In this exercise we look for the biaxial strain in the (001) plane at which AgAuHg2 (Pmm2) has a density of 15.57 g/cm³, within 0.01 g/cm³. The calculations are done with PBEsol in VASP. We are restricted to the settings -2.25, -1.5, -0.75 and 0 %, and no other runs can be performed.

We begin at 0 % and obtain 15.52 g/cm³. So far the value is too low. Since stretching a crystal usually lowers its density, the next setting should lie on the side that corrects this, and we therefore try -1.5 %, which gives 15.63 g/cm³. Drawing a straight line through the last two results, we expect the target near -0.68 %. We therefore run at -0.75 %, the closest setting available, and obtain 15.57 g/cm³. The result lies within the tolerance, and the search for 15.57 g/cm³ is complete after three runs.

The runs discussed so far are gathered here, listed in the order in which they were performed.

| strain (%) | density (g/cm³) |
|---|---|
| 0 | 15.52 |
| -1.5 | 15.63 |
| -0.75 | 15.57 |